**Finding the biaxial strain in the (001) plane at which GaAlAs2 (P-4m2) reaches a target density**

At which biaxial strain in the (001) plane does the density of GaAlAs2 (P-4m2) come to 4.764 g/cm³, within 0.010 g/cm³? This was determined from r2SCAN+D3(BJ) calculations in GPAW. Within this study, runs can be made at -4.5, -3, -1.5 and 0 % and at no other setting.

A first calculation at 0 % results in 4.526 g/cm³. At this stage the result was too low. It is known that stretching a crystal usually lowers its density, so −3 % was chosen next, giving 4.681 g/cm³.

Linear estimation from the last two results places the target near −4.6 %, so we ran −4.5 %, which yields 4.767 g/cm³. Since this result is within the tolerance, no further runs were needed. In total, the search took three runs.